A target effective hole mass among crystals that contain aluminium

I have 11 crystals that contain aluminium to choose from and want one with an effective hole mass of 0.539 mₑ, within 0.070 mₑ. The effective hole mass is calculated with PBEsol in GPAW, candidate by candidate. The geometries were fixed in advance by a relaxation with PBE, and these calculations used them as they were.

The table shows the band gap of the candidates, taken from earlier calculations.

```
candidate,structure,band gap (eV)
Al2GaInAsP3,Cm,1.1
ScAl2BiO6,R3,2.9
Al2Ga4As3P3,Cm,0.9
AlGa2SbAs2,Cm,0.3
BaHfAl2O6,P4/mmm,2.0
Al4Ga3InAs2P6,Cm,1.2
Al4SbAs2P,Amm2,0.6
LaLuAl2O6,P-3m1,3.1
Al3InO6,Cm,2.4
Sc3AlGa2N6,C2/m,1.2
ScAl2Ga2N5,P-1,2.1
```

Earlier results for crystals that contain aluminium show that those with a larger band gap mostly have a larger effective hole mass. I use this to guide my choice. My first calculation is for Al4SbAs2P, and it gives 0.223 mₑ. Too low, so the next candidate should have a larger band gap. I pick Al2Ga4As3P3, with 0.9 eV, which gives 0.215 mₑ. For Al2Ga4As3P3 the result went against the rule of thumb and away from the target. This tells me that more than the band gap matters, and I go on with the search. Since the value is too low, I choose a crystal with a larger band gap, namely Al2GaInAsP3 at 1.1 eV. Its result is 0.201 mₑ. The rule of thumb fails for Al2GaInAsP3: its result lies further from the target. So the band gap is only part of the picture, and I keep searching. To bring the value up, I go to a crystal with a larger band gap: Sc3AlGa2N6 (1.2 eV). It gives 0.582 mₑ. This is the crystal I was looking for, so the search ends here.